### Matching a set mean nearest-neighbour distance within a group of crystals that contain indium

Goal: a mean nearest-neighbour distance of 2.9923 Å ± 0.0200 Å among 8 crystals that contain indium. Candidates are calculated one by one (PBEsol, VASP).

Already available for all candidates is the mean atomic mass:

| candidate | structure | mean atomic mass (u) |
|---|---|---|
| InCuAg2Au | R3m | 118.22 |
| Sc2GaIn2N5 | C2/m | 45.93 |
| GaIn3Sb3N | Amm2 | 99.18 |
| LuIn2Pt | P4/mmm | 149.92 |
| Y3Sc2InN6 | P2/m | 46.29 |
| In2O3 | R-3c | 55.53 |
| CsInCl4 | R-3m | 64.92 |
| AlInB2Sb4 | P-4m2 | 81.31 |

In earlier results for crystals that contain indium, mean atomic masses and mean nearest-neighbour distances mostly rise together, a higher mean atomic mass going with a larger mean nearest-neighbour distance. This guides the choice. The first candidate is In2O3, with a mean nearest-neighbour distance of 2.1331 Å. Too low. Next is LuIn2Pt, whose mean atomic mass is higher (149.92 u). Result: 2.9865 Å. This is the crystal sought. The search took two runs.